We sought which of 16 crystals of space group P4mm that contain sulfur has a minimum direct gap of 1.154 eV, within 0.060 eV, calculating the minimum direct gap one candidate at a time with PBEsol in VASP. The volume per atom of each candidate is known from earlier calculations and is listed in the following table.

```
candidate    volume per atom (Å³)
Li2Mg2CS                   15.724
SrHfS3                     24.075
Sr2Au2SeSF2                18.689
Sr2Cu2SeSF2                16.996
MgHfS3                     24.724
ZrPbS2F2                   16.766
BaHfS3                     24.113
Mg2Ag2CS                   17.403
CsNa2CuS2                  27.634
TiPbSO2                    16.408
Na2Mg2CS                   17.967
BaZrS2F2                   17.306
Na2Zn2CS                   16.411
Mg2ZnCdS4                  17.718
WSO6                       11.966
BaSrCu2S2F2                17.263
```

Earlier results for crystals of space group P4mm that contain sulfur show that those with a larger volume per atom mostly have a smaller minimum direct gap. This guides the choice among the candidates.

The first candidate is CsNa2CuS2, with a calculated minimum direct gap of 0.588 eV. The value lies below the target, and the next candidate, SrHfS3, has a smaller volume per atom of 24.075 Å³. It yields 1.145 eV. With this result, the search has found the crystal it was looking for, after two runs.